## Finding the biaxial strain in the (10-10) plane that brings Ru (hcp) to a chosen in-plane stress

We look for the biaxial strain in the (10-10) plane that brings the in-plane stress of Ru (hcp) to −5.8 GPa, within 0.9 GPa, using GFN1-xTB calculations in tblite. Only the settings -1.5, -0.75, +0.75 and +1.5 % are available for calculation.

Starting at +0.75 %, we get 3.5 GPa. So far the result is too high, and physics points the way: more stretching needs more tensile stress. The search therefore tries −1.5 % and obtains −8.2 GPa. A straight line through the last two runs reaches the target at about −1.04 %. The nearest available setting is −0.75 %, and it gives −3.9 GPa. The target of −5.8 GPa lies between the results for −1.5 % and −0.75 %, two neighbouring settings, yet neither result falls within the tolerance. The closer one is −0.75 %, with −3.9 GPa. A straight line between the two results reaches the target at about −1.08 %.